Search among 14 crystals that contain gallium for an elastic constant C11 of 62 GPa within 8 GPa, calculating one candidate at a time with SevenNet-l3i5+D3(BJ) in SevenNet 0.13.0. The mean nearest-neighbour distance of each candidate is known from earlier calculations.

```
candidate	structure	mean nearest-neighbour distance (Å)
GaInSe2	R3m	2.5619
CaLiGaAs2	P3m1	2.5554
ScZn3GaO6	R3m	1.9814
Ga2AsP	P-4m2	2.3916
GaInS3	R3c	2.4101
GaIn4Sb5	I-4	2.7415
ScAl2GaO6	P-3m1	1.9096
GaInAs2	P3m1	2.5228
YGa2InO6	P-3m1	2.0073
Ga2CS	R3m	2.0551
BaGaBH2O3	P6_3/m	1.6675
GaIn3Te2Se2	P3m1	2.7016
AlGaIn2O6	P-6m2	1.9721
Ga3InS4	P3m1	2.3904
```

In earlier results for crystals that contain gallium, the elastic constant C11 is mostly lower when the mean nearest-neighbour distance is larger. This is used to pick candidates.

Run 1 is GaInAs2, with elastic constant C11 at 88 GPa.

To bring the result down, GaInSe2 was tried, having a larger mean nearest-neighbour distance of 2.5619 Å. It gives 68 GPa.

This crystal meets the target of 62 GPa within tolerance. Search ends.